To identify a crystal with a density of 3.514 g/cm³ (tolerance 0.300 g/cm³) among 11 crystals that contain germanium, candidates were calculated sequentially with PET-MAD-S 1.6 in UPET 0.3.1.

For all candidates the mean atomic mass is available in advance:

```
candidate      structure  mean atomic mass (u)
MgGeBiP              R3m                    84
Si4GeC              P3m1                    33
SrAlGeH             P3m1                    47
W3Si4Ge2            Fmm2                    90
Cu2GeAsP            P4mm                    61
TaW2SiGe5             Cm                   104
Mg2Ag4GeSnSe8         C2                    81
GeSn4C3            P-43m                    73
Si5GeC6             P3m1                    24
GeBi2Te2S2          Imm2                   116
Al5GeSn2            P3m1                    56
```

For crystals that contain germanium, earlier results indicate that a higher mean atomic mass mostly goes with a higher density. The next candidate is chosen on this basis.

For TaW2SiGe5, the first candidate, the calculated density is 11.493 g/cm³. Above target. Next is Si5GeC6, with a lower mean atomic mass (24 u). Result: 3.716 g/cm³. This meets the target of 3.514 g/cm³, so the search ends with this crystal after two runs.